Among 10 crystals of three elements, we want one whose electronic permittivity is 12.3, within 0.2. The electronic permittivity is calculated for each candidate in turn, with PBEsol in the unnamed plane-wave code.

The minimum direct gap for each candidate is already known from earlier calculations:

| candidate | minimum direct gap (eV) |
|---|---|
| PbBrF (P4/nmm) | 2.5 |
| ZnSiO3 (R-3) | 4.1 |
| CdPbTe2 (Pmc2_1) | 1.3 |
| ZnTlF3 (cubic perovskite) | 3.9 |
| Ba2SrF6 (P-3m1) | 6.8 |
| Cs2PdC2 (P-3m1) | 1.7 |
| ScIn3O6 (R3) | 2.3 |
| TiZnN2 (P3m1) | 1.4 |
| HfPbO3 (R3m) | 3.0 |
| RbLaS2 (R-3m) | 2.7 |

For crystals of three elements, earlier results point to a trend: as the minimum direct gap goes up, the electronic permittivity mostly goes down. So a larger minimum direct gap suggests a lower electronic permittivity, and we pick accordingly. The first candidate is RbLaS2, and its electronic permittivity comes out at 4.8. Since the value is too low, we try TiZnN2, which has a smaller minimum direct gap of 1.4 eV. Result: 12.3. So this is the one, and the search ends here.